# Finding the strain along [0001] under uniaxial stress at which TiTaCo8Cu2 (R3m) reaches a chosen maximum atomic spin moment

This part asks at which strain along [0001] under uniaxial stress the maximum atomic spin moment of TiTaCo8Cu2 (R3m) comes to 1.043 μB, with a tolerance of 0.005 μB. To answer this, calculations were run with PBEsol in the unnamed code. No settings other than -3, -2, -1 and 0 % can be used in the calculations.

Starting at 0 %, the calculated value is 0.973 μB.

Since the first result was too low and it came from the setting at the very end of the range, the search had to move in the only direction left. This led to -2 %, which gave 1.040 μB. This result is close enough to the target of 1.043 μB, and the search stops after two runs.